Determination of the biaxial strain in its plane that gave WMoO6 (single layer) the wanted effective electron mass

Calculations with PBEsol in VASP were run to find the biaxial strain in its plane that brought the effective electron mass of WMoO6 (single layer) to 0.47 mₑ within 0.01 mₑ. Only the settings -0.8, 0, +0.8 and +1.6 % were available for runs.

Run one was done at +0.8 % and gave 0.53 mₑ.

Too high. A further run at 0 % was made to establish the direction and returned 0.47 mₑ. This was within the tolerance, and the search ended after two runs.